We want the strain along [11-20] under uniaxial stress at which In4As3P (R3m) has a density of 5.390 g/cm³, to within 0.006 g/cm³. To find it we run r2SCAN in VASP 6.6.1 at several settings. Only -2.4, -1.2, 0, +1.2 and +2.4 % are available as settings for a run.

At +2.4 % the result is 5.285 g/cm³. The current result is too low. It helps to recall that stretching a crystal usually lowers its density. Following that, we moved to +1.2 %, with a result of 5.311 g/cm³. A linear estimate from the last two runs points to about -2.4 %. We run at the closest available setting, -2.4 %, and get 5.401 g/cm³. One run at -2.4 % and one at +1.2 % enclose the target, so we try 0 % between them. The result is 5.340 g/cm³. Since the results at -2.4 % and 0 % bracket the target, we pick -1.2 %, which lies between them, and get 5.370 g/cm³. Between the neighbouring settings -2.4 % and -1.2 % the result passes through 5.390 g/cm³, but neither run lands within the tolerance. The nearest is -2.4 % with 5.401 g/cm³. A straight line between the two results puts the crossing at about -2.0 %. No setting is found.